Out of 14 crystals of four elements, which one has an effective electron mass of 0.16 mₑ within 0.04 mₑ? Candidates are calculated one at a time with PBEsol in Quantum ESPRESSO to answer this.

The table below lists the minimum direct gap for each candidate, taken from earlier calculations.

```
candidate    structure  minimum direct gap (eV)
Sc3Al3Ga2N8         Pm                    2.810
Mg4SiSnO8         P3m1                    2.960
BaCuSeF         P4/nmm                    1.315
Mg2SiGeN4           Pc                    3.629
YAl2InN4            Cm                    1.936
Ba2ZrHfO6        Fm-3m                    3.372
Cs3TaNb2O9        P4mm                    2.577
ZrTi2SnO8          I-4                    2.457
MgZnCd3Te5         R3m                    0.838
YAlGa2N4           I-4                    2.497
MgZn3Te2Se2       P3m1                    0.698
CaLa2HfO6       P2_1/c                    4.576
CsRbBa2Cl6      P4/mmm                    4.564
LiTaGeO5          C2/c                    3.848
```

For crystals of four elements, earlier results show that the effective electron mass is mostly larger where the minimum direct gap is larger, so the search follows that trend.

1. The search begins with CsRbBa2Cl6, for which the effective electron mass is 0.48 mₑ.
2. The result is too high, so a crystal whose minimum direct gap is smaller comes next. That is LiTaGeO5 (3.848 eV), which gives 1.05 mₑ.
3. The result for LiTaGeO5 moved away from the target, against the rule of thumb, so the minimum direct gap is evidently not all that matters. The search continues regardless. As the result lies above the target, the search continues with BaCuSeF, where the minimum direct gap is smaller at 1.315 eV, and obtains 0.43 mₑ.
4. Being too high, this calls for a candidate with a minimum direct gap that is smaller. MgZn3Te2Se2, at 0.698 eV, gives 0.13 mₑ.

This is the crystal we were looking for, so the search stops here.